The question: at which biaxial strain in the (0001) plane does the density of PtS2 (CdI2 type) reach 8.30 g/cm³, within 0.01 g/cm³? We answer it with PBE+D3(BJ) calculations in GPAW. The available settings are -1, 0, +1 and +2 %. No other values can be run.

The first run is at −1 %. It gives 8.36 g/cm³. We try 0 % next, because the value is too high and stretching a crystal usually lowers its density. The run gives 8.33 g/cm³.

Draw a straight line through the last two points. It hits the target near +1.0 %. The next run is at +1 % and gives 8.30 g/cm³. The result lies within the tolerance, so the search is over.